**Finding the pressure that gives MgCdSn2S4 (Cmmm) the density we want**

The question here is simple: which pressure gives MgCdSn2S4 (Cmmm) a density of 5.43 g/cm³, to within 0.03 g/cm³? We answer it step by step with PET-OMAD-S calculations in UPET 0.3.1. We are limited to a fixed set of settings here, namely 0, 2, 4, 6 and 8 GPa, so no other values can be chosen.

We begin at 0 GPa, which gives 4.93 g/cm³. At the moment the value is too low. It helps to recall that pressure raises the density. Following this, we choose 4 GPa, and the result is 5.20 g/cm³. The last two runs define a straight line, which crosses the target near 7.4 GPa. The closest setting on offer is 8 GPa. It gives 5.44 g/cm³. This is within the tolerance, so the search ends here.